### Band gap of CdS (zinc blende) as a function of biaxial strain in the (001) plane

The aim is to find the biaxial strain in the (001) plane at which CdS (zinc blende) has a band gap of 0.88 eV to within 0.01 eV. Each run is a PBE+D4 calculation in VASP. All structures were taken from an earlier relaxation with PBE. Runs are restricted to 0, +1, +2 and +3 %, with no intermediate settings possible.

A first calculation at 0 % returns 1.04 eV. Too high a value from the first run, made at the outermost setting, leaves one side to search. Running +1 % next yields 0.99 eV.

A straight line through the last two runs reaches the target at about +3.2 %. The nearest available setting is +3 %, which gives 0.88 eV. With the result this close to 0.88 eV, within the tolerance, no further runs are needed. The search took three runs.

The table gives every run in the order of execution.

| strain (%) | band gap (eV) |
|---|---|
| 0 | 1.04 |
| 1 | 0.99 |
| 3 | 0.88 |